ZrSO (P-4m2): pressure required for a given volume per atom

The question was at which pressure the volume per atom of ZrSO (P-4m2) would be 14.7 Å³, with a tolerance of 0.2 Å³. It was answered by runs with PBEsol in VASP. Only the settings 0, 5, 10 and 15 GPa were open to calculation.

The first run, at 5 GPa, gave 16.8 Å³. The result up to this point was too high. Because pressure lowers the volume per atom, the setting was changed to 10 GPa. This gave 15.3 Å³. The result had moved toward the target without reaching it, so 15 GPa, further in the same direction, was tried next and gave 14.7 Å³. The result lay within the tolerance around the target of 14.7 Å³, so no further run was made.

All runs were recorded in the table below, in the order in which they were carried out.

<table>
<tr><th>pressure (GPa)</th><th>volume per atom (Å³)</th></tr>
<tr><td>5</td><td>16.8</td></tr>
<tr><td>10</td><td>15.3</td></tr>
<tr><td>15</td><td>14.7</td></tr>
</table>